At which thickness of a film with (010) faces does the density of states near the Fermi level of TiNi (P2_1/m) come to 0.98 states/eV per atom, to within 0.02 states/eV per atom? We answer this question with r2SCAN+rVV10 calculations in VASP 6.6.1. It should be mentioned that the crystal structures had been relaxed with PBEsol before these values were calculated. The search is restricted to the settings at which runs can be performed, namely 6, 8, 9.9 and 11.9 Å.

The calculation at 9.9 Å, our starting point, gives 0.89 states/eV per atom. This is too low. With a single run the direction is not yet known, so a second run is made at 11.9 Å. It gives 0.85 states/eV per atom. The result moved away from the target. A run on the opposite side, at 8 Å, yields 0.98 states/eV per atom. The result therefore meets the target within the tolerance. In total, three runs were needed.